For Zr2CN (P4/nmm), the thickness of a film with (100) faces giving a work function of 2.749 eV, within 0.009 eV, was sought. The runs used PBEsol in SIESTA 5.4.2. Runs were available for 4.9, 6.5, 8.2 and 9.8 Å, and only for these.

The search began at 9.8 Å, which gave 2.580 eV.

The value from the first run was too low. That run had used an extreme setting, so all remaining settings lay on one side of it, and 6.5 Å came next, giving 2.648 eV.

The last step went the right way but not far enough, so 4.9 Å, further on, was run next. It gave 2.755 eV.

With this the target of 2.749 eV was met within the tolerance, and the search stopped.